# Searching crystals that contain copper for a target density

Among 12 crystals that contain copper, we look for a density of 7.439 g/cm³, within 0.300 g/cm³. One candidate at a time, r2SCAN calculations in VASP give the density. The known mean atomic mass of every candidate appears in the following table.

| candidate | structure | mean atomic mass (u) |
|---|---|---|
| NiCu2 | fluorite | 61.9 |
| Nb2AlCu | Pmmm | 69.1 |
| Cu2SiSeS2 | Imm2 | 49.7 |
| CuAgAu2Sn2 | Immm | 133.8 |
| CuIr | CsCl type | 127.9 |
| NaCu4Se2S2 | P3m1 | 55.5 |
| ZnCu2GeS4 | I-4 | 49.2 |
| LaCuS2 | R-3m | 66.6 |
| Cd2CuGeO4 | Cm | 53.1 |
| Li2Cu2TeSe | P4mm | 57.9 |
| CuSn | NiAs type | 91.1 |
| CuSeCN | P6_3mc | 42.1 |

The choice of candidates follows earlier results for crystals that contain copper, in which those with a higher mean atomic mass mostly show a higher density.

1. For LaCuS2, the first candidate, we get 3.747 g/cm³.
2. Too low, so we pick CuSn, with a higher mean atomic mass of 91.1 u, and get 8.117 g/cm³.
3. We need a lower result, so we take Nb2AlCu, with a lower mean atomic mass of 69.1 u. The calculation gives 7.282 g/cm³.

So this crystal is the one we look for, found after three runs.